## Change in volume per atom of hafnium-doped crystals that contain carbon: screening for a target value

Which of 12 hafnium-doped crystals that contain carbon has a change in volume per atom of -0.330 %, within 0.070 %? The change in volume per atom is calculated with PET-OMat-S in UPET, one candidate at a time.

Earlier calculations give the distance to the site's neighbours of all candidates. They are collected in the following table.

| candidate | crystal structure | defect | mean distance to neighbours (Å) |
|---|---|---|---|
| Nb2C | CdI2 type | Hf-doped, cell of 27 atoms | 2.243 |
| Ta2NbC2 | R-3m | Hf-doped, cell of 35 atoms | 2.223 |
| Ta3CN2 | Amm2 | Hf-doped, cell of 36 atoms | 2.229 |
| TiWC | P3m1 | Hf-doped, cell of 27 atoms | 2.190 |
| Zr2BC | R-3m | Hf-doped, cell of 28 atoms | 2.386 |
| TiVCN | R3m | Hf-doped, cell of 28 atoms | 2.188 |
| TiTa2NbC4 | R3m | Hf-doped, cell of 32 atoms | 2.259 |
| TiSi2C3 | P3m1 | Hf-doped, cell of 48 atoms | 2.105 |
| Zr5Ga2C3 | R-3m | Hf-doped, cell of 30 atoms | 2.368 |
| TiSi3C4 | P-4m2 | Hf-doped, cell of 32 atoms | 2.127 |
| ZrTaC2 | P-3m1 | Hf-doped, cell of 36 atoms | 2.313 |
| Ti5Al2C3 | R-3m | Hf-doped, cell of 40 atoms | 2.253 |

Previous results show that, for hafnium-doped crystals that contain carbon, the distances to the site's neighbours and changes in volume per atom mostly move in opposite directions: a larger distance to the site's neighbours goes with a smaller change in volume per atom. The choice was made accordingly. Hf-doped TiTa2NbC4 is calculated first: 1.294 %. The value exceeds the target. A larger distance to the site's neighbours is chosen, that of Hf-doped Zr2BC (2.386 Å), giving -0.289 %. This result meets the target of -0.330 %, so the crystal sought has been found, after two runs.